## Target band gap for MgCdSnO3 (P4mm): search over the pressure

Calculations with r2SCAN in VASP are used to find at which pressure the band gap of MgCdSnO3 (P4mm) comes to 1.15 eV, within 0.01 eV. All structures had first been relaxed using PBE+D3(BJ). The available settings are 0, 2, 4 and 6 GPa. No other settings can be run.

We start at 6 GPa. The result is 1.29 eV.

The first run was at an end of the available range, and the result came out too high. This leaves settings on one side only. The next choice is 4 GPa, which gives 1.24 eV.

From a straight line through the last two points, the target lies at about 0.4 GPa. The run at 0 GPa gives 1.04 eV.

A straight line through the last two runs reaches the target at about 2.2 GPa. The nearest available setting is 2 GPa. It gives 1.15 eV.

This lies within the tolerance. The search stops here, after four runs.

The full list of runs is given below, in run order.

| pressure (GPa) | band gap (eV) |
|---|---|
| 6 | 1.29 |
| 4 | 1.24 |
| 0 | 1.04 |
| 2 | 1.15 |